Fermi velocity across crystals of space group P-3m1 that contain nitrogen: a screening study

One candidate at a time, the Fermi velocity of 10 crystals of space group P-3m1 that contain nitrogen is calculated with PBEsol in FLEUR until one lies within 0.10 ×10⁵ m/s of 3.85 ×10⁵ m/s. All calculations start from structures previously relaxed with PBE.

Already known for all candidates, the mean atomic mass is listed below.

| candidate | mean atomic mass (u) |
|---|---|
| HfCrN2 | 64.62 |
| TaMoN2 | 76.23 |
| Ti2CN | 30.44 |
| HfMoN2 | 75.61 |
| TaVN2 | 64.98 |
| TiMoN2 | 42.96 |
| Zr2CN | 52.12 |
| WMoN2 | 76.95 |
| Hf2CN | 95.75 |
| HfWN2 | 97.59 |

The choice draws on earlier results for crystals of space group P-3m1 that contain nitrogen: those with a higher mean atomic mass mostly show a higher Fermi velocity.

A first calculation, for TaVN2, yields a Fermi velocity of 2.85 ×10⁵ m/s. Too low. Next comes TaMoN2, whose mean atomic mass is higher, at 76.23 u, and its result is 6.09 ×10⁵ m/s. Since the result is above the target, the next candidate has a lower mean atomic mass. The choice is HfMoN2 (75.61 u), which gives 3.78 ×10⁵ m/s. This crystal is the one the search was looking for, found after three runs.